Question: which of 13 crystals that contain tantalum has a density of states near the Fermi level of 0.210 states/eV per atom, within 0.030 states/eV per atom? We calculate the density of states near the Fermi level one candidate at a time, using PBE in Quantum ESPRESSO.

The mean atomic mass is already known for every candidate. It is listed below.

| candidate | mean atomic mass (u) |
|---|---|
| TaZnSb2 (R3m) | 122.5 |
| TaVSiC (R3m) | 68.0 |
| Ba2TaFeO6 (P4/mmm) | 60.7 |
| HfTa3C2N2 (P3m1) | 96.7 |
| TaMoN2 (P-3m1) | 76.2 |
| TaSi3C4 (Cm) | 39.2 |
| TaC (WC type) | 96.5 |
| TaGe2B (R3m) | 84.3 |
| Ta2ZnGe (Pmmm) | 125.0 |
| TiTa2W3 (P2/m) | 160.2 |
| Ta4NiRu (I422) | 147.3 |
| TaAl3 (I4/mmm) | 65.5 |
| TiTaSi3Ge (C2) | 64.3 |

The choice is guided by earlier results for crystals that contain tantalum. They show that a higher mean atomic mass mostly comes with a higher density of states near the Fermi level. For TaMoN2, the first candidate, we get 0.402 states/eV per atom. The result is above the target. The next candidate should have a lower mean atomic mass. We take Ba2TaFeO6, whose mean atomic mass is 60.7 u, and get 0.220 states/eV per atom. This is the crystal the search was after. It took two runs to find it.